Here is how I searched 9 crystals that contain tin for a mean nearest-neighbour distance of 2.0263 Å, within 0.0300 Å. The runs used PBE in Quantum ESPRESSO 7.5, one candidate at a time. Here are the candidates with their known mean atomic masses:

| candidate | structure | mean atomic mass (u) |
|---|---|---|
| ZnIn6SnN8 | P3m1 | 61.6 |
| In2Ag4SnSb | Pmm2 | 112.7 |
| Pt3Sn | Cu3Au type | 176.0 |
| Ba2TiSnO6 | Pmm2 | 53.7 |
| Si3Sn | R3 | 50.7 |
| ZnSnTeSe | P4/mmm | 97.7 |
| ZnFeNiSn | P4mm | 74.7 |
| Ge3Sn4 | C2/m | 99.0 |
| SrAl2SnO6 | P4/mmm | 35.6 |

I chose by mean atomic mass. In earlier results for crystals that contain tin, crystals with a higher mean atomic mass mostly have a larger mean nearest-neighbour distance.

The first run was for Si3Sn. It gave a mean nearest-neighbour distance of 2.4301 Å.

The result was above the target. So I went to a lower mean atomic mass and chose SrAl2SnO6 (35.6 u). That gave 2.0171 Å.

This one fits, so I stopped here.